### Locating a desired work function among films that contain lithium

Among 13 films that contain lithium, one with a work function of 3.2 eV, within 0.1 eV, was searched for by calculating candidates one by one with PBE in Quantum ESPRESSO 7.5. As a starting point, the following table gives the mean nearest-neighbour distance of each candidate from earlier calculations.

```json
[
  {"candidate": "LiMgHgPd(110)", "crystal structure": "F-43m", "film": "6.9 Å", "mean nearest-neighbour distance (Å)": 2.75},
  {"candidate": "Li2La3Ga4(10-11)", "crystal structure": "–", "film": "9 Å, Li at the surface", "mean nearest-neighbour distance (Å)": 2.79},
  {"candidate": "LiCuPd2(110)", "crystal structure": "Heusler", "film": "10.6 Å", "mean nearest-neighbour distance (Å)": 2.57},
  {"candidate": "LiNiP(100)", "crystal structure": "–", "film": "8 Å, Li at the surface", "mean nearest-neighbour distance (Å)": 2.32},
  {"candidate": "LiAg(001)", "crystal structure": "I4_1/amd", "film": "6.0 Å", "mean nearest-neighbour distance (Å)": 2.76},
  {"candidate": "LiCdNi2P2(100)", "crystal structure": "–", "film": "8 Å, Cd at the surface", "mean nearest-neighbour distance (Å)": 2.35},
  {"candidate": "LiCd(111)", "crystal structure": "Fd-3m", "film": "11.6 Å", "mean nearest-neighbour distance (Å)": 2.84},
  {"candidate": "LiNiO2(001)", "crystal structure": "I4_1/amd", "film": "4.2 Å", "mean nearest-neighbour distance (Å)": 1.95},
  {"candidate": "Li3Al5Cd2(110)", "crystal structure": "–", "film": "11 Å, Cd at the surface", "mean nearest-neighbour distance (Å)": 2.75},
  {"candidate": "LiSc2Pt(110)", "crystal structure": "Heusler", "film": "7.0 Å", "mean nearest-neighbour distance (Å)": 2.79},
  {"candidate": "LiScBC2(110)", "crystal structure": "–", "film": "9 Å, Li at the surface", "mean nearest-neighbour distance (Å)": 1.72},
  {"candidate": "Li2CuGe(110)", "crystal structure": "F-43m", "film": "6.4 Å", "mean nearest-neighbour distance (Å)": 2.48},
  {"candidate": "LiNbO2(11-20)", "crystal structure": "P6_3/mmc", "film": "4.4 Å", "mean nearest-neighbour distance (Å)": 1.94}
]
```

Guided by earlier results for films that contain lithium, candidates were chosen on the basis that a larger mean nearest-neighbour distance mostly goes with a smaller work function among them.

The first candidate, Li3Al5Cd2(110), gives a work function of 3.8 eV. Being too high, the value calls for a larger mean nearest-neighbour distance. For LiCd(111), with 2.84 Å, the result is 3.0 eV. With the value below the target, we turned to Li2La3Ga4(10-11), whose mean nearest-neighbour distance is smaller at 2.79 Å, giving 2.8 eV. Against the expected trend, Li2La3Ga4(10-11) moved the result further from the target. Since the mean nearest-neighbour distance does not account for everything, we continued. Being too low, the value calls for a smaller mean nearest-neighbour distance. For LiAg(001), with 2.76 Å, the result is 3.3 eV. With this result within the tolerance, the crystal meets the target of 3.2 eV, and no further candidates were examined.